The question is at which strain along [001] under uniaxial stress the uniaxial stress of KNaAl2Te4 (I422) reaches 1.065 GPa, within 0.200 GPa. We answer it with PBEsol calculations in the unnamed code. The available runs are at -3, -1.5, +1.5 and +3 % only.

The first calculation is at -3 %, and it gives -2.018 GPa.
The current value is too low, and more stretching needs more tensile stress. So the next run uses -1.5 %. The result is -1.000 GPa.
Fit a straight line to the last two results and the target lands at roughly +1.5 %. At +1.5 %, the nearest setting, we get 0.976 GPa.
That is within the tolerance, so the search stops here.